Target elastic constant C12 for CaF2 (fluorite): a search over pressure

Using PBEsol in Quantum ESPRESSO, I look for the pressure at which CaF2 (fluorite) reaches an elastic constant C12 of 78.01 GPa, within 3.00 GPa. The settings I can compute are limited to 0, 4, 8 and 16 GPa.

My first run is at 0 GPa. It gives 47.02 GPa. My first run used the setting at one end of the range, and its result came out too low. That leaves only settings on one side, so I ran 8 GPa next, which gives 78.56 GPa.

It matches the target of 78.01 GPa within the tolerance. Search complete. Between the runs, an interpolation puts the exact value of 78.01 GPa at about 7.86 GPa.